## Search for the biaxial strain in the (11-20) plane that gives GeSn2Te3 (P-3m1) the wanted in-plane stress

Using the unnamed code with PBE, a series of runs for GeSn2Te3 (P-3m1) was made to locate the biaxial strain in the (11-20) plane that gives an in-plane stress of 1.574 GPa to within 0.200 GPa. Runs are restricted to -2, -1, +1 and +2 %.

Starting at +1 %, the calculation yields 0.884 GPa. Given that more stretching needs more tensile stress, and that the value so far is too low, the next setting is +2 %. It gives 1.675 GPa.

That is close enough to 1.574 GPa, and the search concludes after two runs. Between the runs, interpolation gives about +1.87 % as the setting for exactly 1.574 GPa.